### Identifying a crystal with a set band gap among crystals of two elements

Using VASP with HSE06, band gap is calculated candidate by candidate to find which of 16 crystals of two elements reaches 7.63 eV within 0.30 eV. Before the present calculations, each structure was relaxed with PBEsol. Below, the candidates are listed with their known mean atomic mass.

| candidate | structure | mean atomic mass (u) |
|---|---|---|
| SiO2 | P4_12_12 | 20.0 |
| BN | wurtzite | 12.4 |
| MgTe | rock salt | 76.0 |
| LiBr | wurtzite | 43.4 |
| InBi | P4/nmm | 161.9 |
| NiSe | wurtzite | 68.8 |
| GeO2 | I4_1/amd | 34.9 |
| Si5Ge | C2/m | 35.5 |
| CuCl | rock salt | 49.5 |
| ZnN2 | P6/mmm | 31.1 |
| Mn2Se3 | R-3c | 69.4 |
| Co3N | P6_322 | 47.7 |
| WS3 | ReO3 type | 70.0 |
| HgSe | P3_221 | 139.8 |
| Si3Ge | R3m | 39.2 |
| SiO2 | P6_222 | 20.0 |

Guided by earlier results for crystals of two elements, in which a higher mean atomic mass mostly accompanies a smaller band gap, the search picks candidates accordingly.

Starting with Co3N yields 0.00 eV. Since the value is too low, SiO2 (P4_12_12) is tried next, having a lower mean atomic mass of 20.0 u. It yields 7.40 eV. Since this agrees with the target of 7.63 eV, the search ends with this crystal.